The aim here is a mean nearest-neighbour distance of 1.8520 Å for GeO2 (rutile), to within 0.0020 Å, by adjusting the thickness of a film with (100) faces. Each trial is a calculation with PET-MAD-S 1.6+D3(BJ) in UPET. The calculations can only be carried out at a fixed set of settings, namely 4.4, 8.9, 13.3 and 17.7 Å.

Starting at 4.4 Å, the calculation returns 1.8104 Å. The first run already used a setting at one end of the available range, and its result came out too low. That leaves only settings on one side to try, so the next run uses 13.3 Å. It gives 1.8529 Å. With this, the target of 1.8520 Å is met within the tolerance, and no further runs are needed.